The question here is at which share of Sc replaced by Mn the density of states near the Fermi level of ScS (rock salt) reaches 0.21 states/eV per atom, within 0.02 states/eV per atom, and we answer it with r2SCAN calculations in GPAW. Because runs can only be done at 0, 25, 50, 75 and 100 %, the question has to be settled at one of these settings.

At 100 %, the first calculation yields 0.17 states/eV per atom. The first run used the setting at the very end of the range, and its result came out too low. That leaves only the settings on one side of it, so the next run used 50 %, which gave 0.38 states/eV per atom. Since the results at 50 % and 100 % bracket the target, we try 75 %, which lies between them, and get 0.22 states/eV per atom. That is close enough to the target of 0.21 states/eV per atom, and no further runs are needed.

Below, each run mentioned in the text appears once, in the same order as it was made.

```
share replaced (%)  DOS within 0.4 eV of the Fermi level (states/eV per atom)
100                                                                      0.17
50                                                                       0.38
75                                                                       0.22
```